Goal of this workflow: a band gap of 0.62 eV (within 0.02 eV) for GaIn3Se4 (Cm), reached by adjusting the strain along [010] under uniaxial stress. Each run is an r2SCAN+D3(BJ)-ATM calculation in the unnamed code. The settings available for a run are 0, +1.2, +2.4 and +3.6 %, and nothing in between.

Running at 0 % first, we obtain 0.87 eV. With the first run at the end of the range already too high, every remaining candidate lies on one side. The workflow picks +1.2 % and obtains 0.77 eV. We keep going the same way, now to +2.4 %, since the last step did not reach the target. The result is 0.68 eV. Drawing a straight line through the last two points puts the target near +3.2 %. We run at +3.6 %, the closest setting we can use, and get 0.58 eV. This search finishes without a setting inside the tolerance. The target of 0.62 eV sits between the results of the neighbouring settings +2.4 % and +3.6 %. The better of the two is +3.6 %, giving 0.58 eV, and a straight line between them meets the target at roughly +3.1 %.

All runs are summarised in the following table, kept in the order in which they ran.

| strain (%) | band gap (eV) |
|---|---|
| 0 | 0.87 |
| 1.2 | 0.77 |
| 2.4 | 0.68 |
| 3.6 | 0.58 |